# Setting the strain normal to the plane of ZnBeS2 (R3m) through the choice of biaxial strain in the (0001) plane

Which biaxial strain in the (0001) plane gives ZnBeS2 (R3m) a strain normal to the plane of -0.8 %, within 0.1 %? Runs with PBEsol in Quantum ESPRESSO settle it. Calculations are limited to the settings -1.6, -0.8, +0.8 and +1.6 %.

A first calculation at -1.6 % yields 0.9 %. The value so far is too high. Since a crystal that is stretched in a plane usually gets thinner across it, the next setting is +0.8 %, which gives -0.4 %.

A straight line through the last two runs reaches the target near +1.54 %. The nearest available setting is +1.6 %, which gives -0.8 %. The result is close enough to -0.8 %, and the search ends here.